The question here is which share of Ti replaced by Zr sets the density of HfTi3O8 (C2/m) to 5.7 g/cm³, within 0.1 g/cm³, and we answer it with AM05 calculations in VASP 6.6.1. The available settings are 0, 33.3, 66.7 and 100 %, and no others.

Our first run uses 66.7 % and returns 6.2 g/cm³. To find the direction from a value that is too high, we add a run at 0 %, which yields 5.7 g/cm³. This is close enough to the target of 5.7 g/cm³, which ends the search after two runs.